The aim here is to find the strain along [110] under uniaxial stress at which CuO (P4_2/mmc) attains a transverse strain of 0.663 %, to within 0.090 %. The transverse strain is computed with PET-MAD-S 1.6 in UPET. It should be kept in mind that the calculations were restricted to -2, -1, +1 and +2 %.

We begin at +2 %, where the calculation yields -1.000 %. The current value is too low, and the physics offers a clear guide here: a crystal that is stretched in one direction usually shrinks across it. Following this, the search turns to -1 %, where the value is 0.474 %. The change was in the right direction but too small, so we go on to -2 % and obtain 0.940 %. The settings -2 % and -1 % are neighbours in the available range, and the target of 0.663 % lies between their results, yet neither result falls within the tolerance. The closest is -1 %, with 0.474 %. A straight line between the two results would reach the target at about -1.4 %.

The runs discussed so far are gathered below, arranged in the sequence in which they were performed.

```json
[
  {"strain (%)": 2, "transverse strain (%)": -1.000},
  {"strain (%)": -1, "transverse strain (%)": 0.474},
  {"strain (%)": -2, "transverse strain (%)": 0.940}
]
```